**Search among crystals of three elements for a prescribed mean nearest-neighbour distance**

PBEsol calculations in VASP are used to identify, among 16 crystals of three elements, a crystal whose mean nearest-neighbour distance equals 2.962 Å within 0.040 Å. One candidate is calculated at a time.

For every candidate, the mean atomic mass is already available and is listed below.

```
candidate,structure,mean atomic mass (u)
NiPdSn2,Pmc2_1,100.6
Fe2CoNi,P-6m2,57.3
ZnPbS2,P-6m2,84.2
YbInAu2,Heusler,170.5
YCuO3,cubic perovskite,40.1
Ta2WN3,P-62m,98.0
ZnIn2Pt,P4/mmm,122.5
WSnO5,Cc,54.6
SmCdPd,P-62m,123.1
Ti3TaC2,P6_3/mmc,58.1
CoCuPt2,R3m,128.2
Li2TlSb,Heusler,85.0
TaGe2B,R3m,84.3
B5Sb3As2,Imm2,56.9
La3GeI5,P-1,124.9
TiV3O8,Pmmm,27.4
```

Earlier results for crystals of three elements show that a higher mean atomic mass mostly goes with a larger mean nearest-neighbour distance, and this trend is used to guide the choice of candidates.

For CoCuPt2, chosen as the starting candidate, the mean nearest-neighbour distance is found to be 2.549 Å.

A higher mean atomic mass is sought next because the value is too low, and YbInAu2, with a mean atomic mass of 170.5 u, gives 2.957 Å.

This result is within the tolerance, so this crystal was identified as the one sought.